Among 14 crystals that contain strontium, one with a formation energy of -0.5470 eV/atom is sought. The tolerance is 0.1000 eV/atom. Calculations run one by one with Quantum ESPRESSO and PBEsol. The following table shows the mean nearest-neighbour distance for each candidate. The values come from earlier calculations.

| candidate | structure | mean nearest-neighbour distance (Å) |
|---|---|---|
| Sr2NbPbO6 | Fm-3m | 2.1949 |
| BaSrZnP2 | Cmc2_1 | 2.7157 |
| SrRu2As2 | I4/mmm | 2.5966 |
| SrHfTi2O6 | P4/mmm | 2.0526 |
| Sr2Ti2Sb2OF2 | I4/mmm | 2.4022 |
| Sr3CaTe4 | Pm-3m | 3.2684 |
| SrCaTi2O6 | Fm-3m | 2.0945 |
| BaSrGe | half-Heusler | 3.3614 |
| Sr2RuSnO6 | I4/m | 2.1055 |
| SrZnPF | P4/nmm | 2.4554 |
| BaSrZrVO6 | F-43m | 2.1239 |
| Sr2ZnMoO6 | Fm-3m | 2.0961 |
| SrZnO2 | Pnma | 2.1035 |
| Sr2HfRuO6 | P4/mmm | 2.1449 |

Among crystals that contain strontium, a larger mean nearest-neighbour distance mostly goes with a higher formation energy. This rule comes from earlier results. It is used to pick the next candidate. For Sr2RuSnO6, the first candidate, the formation energy is -2.0325 eV/atom. The target is higher. Hence BaSrZnP2 is tried, whose mean nearest-neighbour distance is larger at 2.7157 Å. Its value is -0.9558 eV/atom. The result falls short. Next comes Sr3CaTe4, with a larger mean nearest-neighbour distance of 3.2684 Å. The calculation gives -1.7022 eV/atom. The result for Sr3CaTe4 moved away from the target. This runs against the rule of thumb. So the mean nearest-neighbour distance is not all that counts. The search goes on. A result that is too low calls for a larger mean nearest-neighbour distance. The candidate BaSrGe has 3.3614 Å. It yields -0.4814 eV/atom. This result meets the target of -0.5470 eV/atom. The search ends with this crystal.